Target band gap in crystals of space group P6_3/mmc that contain oxygen

Which of 12 crystals of space group P6_3/mmc that contain oxygen has a band gap of 0.58 eV within 0.10 eV? Candidates calculated in turn with LDA using VASP.

Candidates with their known mean atomic mass:

```
candidate  mean atomic mass (u)
YMnO3                        38
TaO2                         71
YNiO3                        39
GaCuO2                       41
GaInO2                       54
LiInO2                       38
LiGaO2                       27
LiAlO2                       16
InCuO2                       53
NbO2                         42
ZnO                          41
SnO2                         50
```

Earlier results for crystals of space group P6_3/mmc that contain oxygen show that a higher mean atomic mass mostly goes with a smaller band gap. This guides the choice of candidates here.

Run 1, ZnO: band gap 1.03 eV. Too high, so the search moves to a higher mean atomic mass. SnO2, with 50 u, gives 1.76 eV. Away from the target with SnO2, contrary to what mean atomic mass suggested. Continuing the search. Since the value was above the target, we chose a crystal with a higher mean atomic mass. The choice was GaInO2, at 54 u, which gave 0.00 eV. A line through the last two points gives mean atomic mass near 53 u. InCuO2, at 53 u, is nearest. Result 0.52 eV. That meets the target of 0.58 eV, so this crystal is the one looked for. Stopped after four runs.